Matching a set elastic constant C13 within crystals that contain copper

To find which of 12 crystals that contain copper reaches an elastic constant C13 of 102 GPa within 2 GPa, the elastic constant C13 is calculated for one candidate after another with PET-MAD-S 1.6 in UPET 0.3.1.

From earlier calculations, the formation energy values are as follows.

| candidate | structure | formation energy (eV/atom) |
|---|---|---|
| CuAgSn | R-3m | 0.11 |
| AlCu2Ag | R-3m | -0.06 |
| LuCuPF | R3m | -1.89 |
| In2CuBiSe2 | I-4m2 | -0.33 |
| AlCu2Ag | P-3m1 | 0.00 |
| LiCu4Bi2P | P4/mmm | 0.02 |
| Rb2CuBiCl6 | P4/mmm | -1.44 |
| NaCuICl | P4/mmm | -1.02 |
| InCuSe2 | P3m1 | -0.49 |
| Nb2CuAg | P4mm | 0.16 |
| CuSn | NiAs type | 0.02 |
| CuAuPd2Sn | P3m1 | -0.11 |

Earlier results for crystals that contain copper show that those with a higher formation energy mostly have a higher elastic constant C13. This guides the choice.

The search starts with AlCu2Ag (R-3m), which gives 62 GPa. The result falls short of the target. Next is a crystal with a higher formation energy, Nb2CuAg (0.16 eV/atom), which gives 103 GPa. It matches the target of 102 GPa. Search complete after two runs.